### The minimum direct gap of Si (P6_3/mmc) as a function of pressure

We want to find the pressure at which Si (P6_3/mmc) has a minimum direct gap of 1.69 eV, to within 0.01 eV. The calculations use G0W0@PBE in VASP. The crystal structures had been relaxed beforehand, using PBEsol. Only the settings 0, 2, 4 and 8 GPa can actually be computed here.

The first run, at 8 GPa, gives 1.84 eV. We started at the edge of the range and landed too high. From here the search can only go one way, so we try 2 GPa. This gives 1.69 eV. That meets the target, so we stop after two runs.